Formation energy screening across crystals of space group P2

Question: which of 14 crystals of space group P2 has a formation energy of -1.00 eV/atom, within 0.10 eV/atom? Formation energy was calculated one candidate at a time with MACE-MPA-0 in MACE 0.3.16. The volume per atom of each candidate is known from earlier calculations:

| candidate | volume per atom (Å³) |
|---|---|
| TaNbAl2O8 | 10.41 |
| ScNb2InO8 | 12.35 |
| HfSn3O8 | 12.35 |
| YTaNbInO8 | 12.89 |
| MgZrTa2O8 | 12.05 |
| HfTaMoSi6 | 14.68 |
| HfTaNbSi6 | 15.06 |
| SiSnSe4 | 29.81 |
| HfGe3O8 | 10.19 |
| Si3SnO8 | 8.93 |
| Hf2Ti2CN | 14.45 |
| NiPt | 13.55 |
| HfTi2GeO8 | 12.15 |
| Na6BiSbO8 | 13.20 |

For crystals of space group P2, previous results show a trend: larger volume per atom, mostly higher formation energy. The choice of candidates follows it.

The first run, for HfTaMoSi6, gives -0.44 eV/atom.

That is above target. Next is ScNb2InO8, with a smaller volume per atom of 12.35 Å³. Result: -2.76 eV/atom.

Linear estimate from the last two points: volume per atom about 14.12 Å³. Nearest candidate left: Hf2Ti2CN at 14.45 Å³. Result: -0.95 eV/atom.

That is close enough to -1.00 eV/atom to be within the tolerance, so this crystal is the one sought.